Here the goal is a density of 2.80 g/cm³ for Ca4SiBr4 (P-43m), to within 0.02 g/cm³, by adjusting the share of Br replaced by I. I did the calculations with PET-OMAD-S in UPET 0.3.1. Keep in mind that I can only compute at 0, 25, 50, 75 and 100 %.

At 0 % the first calculation gives 2.72 g/cm³.

A run at one limit of the range gave a value that is too low. The search can only move inward from there. Next comes 25 %, with a result of 2.79 g/cm³.

That is within the tolerance, so I stopped there.